# Finding the biaxial strain in the (100) plane that gives SiGe3 (C2/m) a chosen in-plane stress

Here the task is to find the biaxial strain in the (100) plane that brings the in-plane stress of SiGe3 (C2/m) to −1.24 GPa, with a tolerance of 0.30 GPa. The runs are done with PET-OMAD-S in UPET. For this question I work with the settings -1.6, -0.8, +0.8 and +1.6 % only, because those are the ones at which a run can be done.

To start, I take +0.8 % and get 1.23 GPa. The value so far is too high. Since more stretching needs more tensile stress, I move to −1.6 %, which gives −2.63 GPa. A straight line through the last two runs reaches the target at about −0.74 %. The nearest setting available is −0.8 %, which gives −1.28 GPa. That is within the tolerance, so I stop here.